### Search over biaxial strain in the (001) plane for a target in-plane stress in WMo3Te5Se3 (Pm)

Calculations with PBE+D3(BJ) in VASP 6.6.1 were run to find the biaxial strain in the (001) plane that brought the in-plane stress of WMo3Te5Se3 (Pm) to 3.7 GPa within 0.4 GPa. The available runs covered -3, -1.5, +1.5 and +3 %, and nothing in between or beyond.

Run one was done at -1.5 % and gave -2.5 GPa. Because more stretching needs more tensile stress, and because the value so far was too low, the search continued with +1.5 %. This run gave 2.5 GPa. The step had not gone far enough. Going on to +3 % gave 4.7 GPa. Between the neighbouring settings +1.5 % and +3 % the result crossed 3.7 GPa, but no available setting came within the tolerance. The best result was 4.7 GPa, from +3 %. A linear estimate placed the crossing near +2.3 %.

The runs described above are listed below in the order in which they were carried out.

```
strain (%)  in-plane stress (GPa)
-1.5                         -2.5
1.5                           2.5
3                             4.7
```